Picking out one of the crystals that contain indium by its minimum direct gap

We have 10 crystals that contain indium and want one whose minimum direct gap is 2.413 eV, plus or minus 0.100 eV. One candidate at a time, we calculate it with mBJ in VASP 6.6.1. One thing to keep in mind: the structures were relaxed beforehand with a different method, PBE.

We start with the mean atomic mass, which is known for all of them.

```
candidate	structure	mean atomic mass (u)
LiInPt2F8	I422	55
AlIn5P6	Pm	66
Al2GaInN4	Pm	37
AlIn2Cu3O6	C2/m	45
GaIn3As4	Pm	89
AlGaIn2Se6	Cm	80
GaInAs2	P3m1	84
Sc5InN6	Cmmm	35
AlGaIn2O6	R3	42
Al3In5O12	P1	42
```

Among crystals that contain indium, a higher mean atomic mass has mostly gone with a smaller minimum direct gap in earlier results, so we can use the mean atomic mass as a guide.

1. The first candidate is AlGaIn2O6, which gives 3.827 eV.
2. Since that's too high, we look for a higher mean atomic mass. For AlIn5P6 the mean atomic mass is 66 u, and the result is 1.675 eV.
3. The linear estimate says a mean atomic mass of about 58 u. The best match left is LiInPt2F8, with 55 u, and it comes out at 2.359 eV.

This is close enough to the target of 2.413 eV, so the search can stop with this crystal.